This search looks for the biaxial strain in the (001) plane at which the density of TiMoSnTe6 (Cm) hits 6.81 g/cm³ to within 0.01 g/cm³, using rev-vdW-DF2 as implemented in VASP. Calculations can be done at -1, -0.5, 0, +0.5 and +1 %, and at no other setting.

We start at 0 % and get 6.93 g/cm³.

The value so far is too high. Since stretching a crystal usually lowers its density, the next setting to try is +1 %, which gives 6.81 g/cm³.

This is within the tolerance, and the search is complete after two runs.